**Setting the biaxial strain in the (0001) plane so that BaPbF6 (R-3m) has the required volume per atom**

Task: determine the biaxial strain in the (0001) plane for which the volume per atom of BaPbF6 (R-3m) equals 15.612 Å³ to within 0.030 Å³, using PBEsol calculations in Quantum ESPRESSO. The available settings are -0.8, 0, +0.8 and +1.6 %. Runs cannot be performed anywhere else.

We start at 0 % and obtain 15.791 Å³.

The current result is too high. Given that stretching a crystal usually gives it more volume, -0.8 % is the sensible next choice, and it yields 15.604 Å³.

This is within the tolerance of the target, so the search ends here.

Interpolation between the runs puts the exact value of 15.612 Å³ at about -0.766 %.